## The band gap of crystals of space group C2/m that contain nitrogen compared with a target value

Sought: a crystal among 8 crystals of space group C2/m that contain nitrogen whose band gap is 0.616 eV, within 0.060 eV. The band gap is obtained with LDA in VASP 6.6.1, for one candidate at a time. Prior to these calculations, all structures were relaxed with r2SCAN. For all candidates, the mean atomic mass is known beforehand. The values are listed below.

```
candidate   mean atomic mass (u)
YSc4N5                      33.9
YAl4N5                      26.7
ScCN                        23.7
YGa4N5                      43.8
ZrHf2TiN4                   69.0
ScAlN2                      25.0
YIn4N5                      61.8
ZrHf3Ti2N6                  67.2
```

For crystals of space group C2/m that contain nitrogen, earlier results indicate that the band gap mostly falls as the mean atomic mass rises. Candidates were therefore chosen on this basis.

For the first candidate, YIn4N5, a value of 0.420 eV is found.

Since the value is too low, a candidate with a lower mean atomic mass is chosen. YSc4N5 (33.9 u) gives 0.000 eV.

For YSc4N5, the value moves away from the target, which shows that the mean atomic mass is not the only factor. The search is continued nonetheless. A crystal with a lower mean atomic mass is required, as the last value is too low. ScCN, whose mean atomic mass is 23.7 u, yields 0.777 eV.

A straight line through the last two results puts the target at a mean atomic mass of about 25.8 u. Of the remaining candidates, ScAlN2 comes closest with 25.0 u, and it gives 0.617 eV.

The target of 0.616 eV is matched within the tolerance by this crystal, and the search was closed after four runs.